For V (bcc), we look for the pressure that gives a mean nearest-neighbour distance of 2.592 Å within 0.003 Å. The mean nearest-neighbour distance is calculated with r2SCAN, using GPAW 26.7.0. The available settings are 0, 3, 6 and 12 GPa. Values between them cannot be run.

The first setting tried is 0 GPa, which gives 2.597 Å. At this point the result is too high. It is known that pressure usually brings the atoms closer together. Applying this, the next setting is 6 GPa, and the run gives 2.571 Å. We know the target lies between the results for 0 GPa and 6 GPa, so we run at 3 GPa in between. It gives 2.584 Å. The search ends without a match. The target of 2.592 Å lies between the results for the neighbouring settings 0 GPa and 3 GPa, but neither result is within the tolerance. The closer of the two is 0 GPa, with 2.597 Å. A straight line between the two results reaches the target at about 1.2 GPa.